Aim: to find which of 9 crystals that contain sulfur has a lattice thermal conductivity at 300 K of 11.6 W/(m K), within 0.4 W/(m K). The lattice thermal conductivity at 300 K is calculated with PET-OMat-S in UPET, one candidate at a time.

Values of Debye temperature from earlier calculations are given for all candidates in the table below.

```
candidate,structure,elastic Debye temperature (K)
Zn3Te2S,P3m1,242.23
ZnHgS2,P6_3mc,229.57
ZnBeS2,P-4m2,472.72
Cd3TeSeS,Imm2,182.55
Li8Se3S,Pm-3m,395.61
MgCdSeS,P3m1,232.27
CuInS2,I-42d,276.46
In2Se2S,Imm2,172.63
Mg2ZnCdS4,P3m1,298.61
```

For crystals that contain sulfur, previous results show that the lattice thermal conductivity at 300 K is mostly higher where the Debye temperature is higher. The next candidate is chosen with this in mind.

The calculation of ZnHgS2, as first candidate, yields 2.1 W/(m K). Below target. Next: Li8Se3S, higher Debye temperature (395.61 K). Result: 5.7 W/(m K). The result falls short of the target. The next candidate therefore has a higher Debye temperature: ZnBeS2 (472.72 K), which gives 23.8 W/(m K). After three runs, the search was stopped. The selection rule, applied to the data collected, places the required Debye temperature between 395.61 K and 472.72 K. No untried candidate lies within these bounds. Nearest result: Li8Se3S, with 5.7 W/(m K).